Picking a crystal from crystals that contain aluminium by its minimum direct gap

I looked for a crystal among 11 crystals that contain aluminium with a minimum direct gap of 0.70 eV, give or take 0.09 eV. Each candidate was calculated in turn with MS2 in GPAW. Structure relaxation was done earlier with r2SCAN, and I kept those structures here.

I had the mean atomic mass for every candidate beforehand. Here it is:

| candidate | structure | mean atomic mass (u) |
|---|---|---|
| AlBP2 | P3m1 | 25 |
| AlGa3P4 | Cm | 45 |
| AlP | wurtzite | 29 |
| AlGaAg2Te4 | I-4 | 103 |
| Al3Ga3Sb4As2 | Pmm2 | 77 |
| Al2SbP | P3m1 | 52 |
| ScAlO3 | P4/mbm | 24 |
| YAl5N6 | P4/mmm | 26 |
| AlHgAsSe | R3m | 95 |
| LaSc2AlO6 | P-3m1 | 35 |
| AlGaInAs3 | P3m1 | 73 |

Among crystals that contain aluminium, a higher mean atomic mass has mostly gone with a smaller minimum direct gap in earlier results, so I let that guide which candidate to try. The search starts at AlGa3P4, whose minimum direct gap is 2.23 eV. To bring the value down I chose AlHgAsSe, with a higher mean atomic mass (95 u). It gives 0.68 eV. That matches the target of 0.70 eV within the tolerance, so this crystal is the one, found after two runs.